For Ge5Sn3 (Cm) we set out to find the share of Ge replaced by Si at which its lattice parameter a reaches 15.794 Å, within 0.030 Å, by calculation with r2SCAN in VASP. The set of settings we were able to run comprises 0, 40, 60, 80 and 100 % and nothing else.

We began at 100 % and obtained 15.481 Å. After the first run, made at an extreme of the range, came out too low, the direction of the search was fixed, and the following run at 80 % produced 15.563 Å. A straight line through the last two runs reaches the target at about 24 %. The nearest available setting is 40 %, and the run there gave 15.705 Å. Drawing a straight line through the two most recent results puts the target near 15 %. We therefore chose 0 %, which is as close as the settings allow, and found 15.870 Å. The settings 0 % and 40 % are neighbours, and the target of 15.794 Å lies between their results, yet both miss it by more than the tolerance allows. The closest result came from 0 %, at 15.870 Å, and a linear interpolation suggests the target would be reached at about 18 %.

The following table gathers the runs covered so far and keeps them in the order in which they were done.

| share replaced (%) | a (Å) |
|---|---|
| 100 | 15.481 |
| 80 | 15.563 |
| 40 | 15.705 |
| 0 | 15.870 |